**Locating the pressure at which W2Te3Se (P3m1) reaches the wanted lattice parameter c**

We look for the pressure that gives W2Te3Se (P3m1) a lattice parameter c of 12.945 Å, to within 0.030 Å, using PBE+D3(BJ) in the unnamed plane-wave code. We can run the calculations only at 0, 2, 4 and 6 GPa.

The run at 0 GPa gives 13.502 Å. We know that pressure usually shortens the lattice parameters. With the value too high, the next setting is 2 GPa, and it returns 13.247 Å. The linear estimate from the last two runs points to 4.4 GPa. We run at 4 GPa, the closest setting we have, and get 13.077 Å. Drawing a straight line through the last two points puts the target near 5.6 GPa. At 6 GPa, the nearest option, we obtain 12.951 Å. The result falls within the tolerance, and the search ends.